Which of 13 crystals of space group P-43m that contain silicon has an effective electron mass of 0.239 mₑ, within 0.050 mₑ? The effective electron mass is calculated with PBE in VASP for one candidate at a time.

From earlier calculations, the band gaps of the candidates are as follows.

```
candidate	band gap (eV)
Si3SnC4	1.755
V4Co4Si3Sn	0.519
Si5Sn3	0.393
Si3As4	0.412
Hf4Si3GeO16	4.587
SiC7	2.664
Hf4Ni4Si3Ge	0.648
SiSn3C4	1.593
Hf4Ni4SiGe3	0.588
Ti4Ni3PtSi4	0.423
Hf4SiGe3O16	4.480
CaMg7Si4	0.330
Ti4NiPt3Si4	0.839
```

For crystals of space group P-43m that contain silicon, previous results indicate that the effective electron mass is mostly larger where the band gap is larger. The search uses this to select candidates. First, Si3SnC4 is calculated. Its effective electron mass comes out as 0.576 mₑ. Since the value is too high, Ti4NiPt3Si4 is chosen next for its smaller band gap of 0.839 eV. It yields 1.383 mₑ. Against the rule of thumb, Ti4NiPt3Si4 moved the value away from the target. The band gap alone does not decide the result, and the search continues. To bring the value down, a crystal with a smaller band gap is needed. CaMg7Si4, with 0.330 eV, gives 0.218 mₑ. This crystal is therefore the one sought, and the search ends.